This study searches among 11 crystals of space group Cm for one with a minimum direct gap of 1.903 eV, to within 0.090 eV, calculating candidates one by one with PBEsol+D3(BJ) in GPAW 26.7.0. The crystal structures used here had been relaxed beforehand with PBEsol. The following table lists the candidates together with their known mean atomic mass.

| candidate | mean atomic mass (u) |
|---|---|
| ZnSiO3 | 28.3 |
| MgZn2CdS4 | 49.5 |
| Zn10TeSe8S | 72.3 |
| Cd10TeSe8S | 95.8 |
| Al2GaInO6 | 33.5 |
| MgZnCdO3 | 41.7 |
| Al3InSbAs3 | 67.8 |
| Al2Ga2As3P | 56.1 |
| AlGa5P4N2 | 44.0 |
| Ga5InAs3P3 | 65.1 |
| Ga3AlN4 | 36.5 |

In earlier results for crystals of space group Cm, candidates with a higher mean atomic mass have mostly had a smaller minimum direct gap. This is used here to narrow the choice.

We begin with Ga3AlN4, for which the calculation gives 2.491 eV. Since the last result is too high, MgZn2CdS4 is chosen next for its higher mean atomic mass of 49.5 u. The calculation gives 1.897 eV. Its result matches the target of 1.903 eV within the tolerance, so the search stops after two runs with this crystal.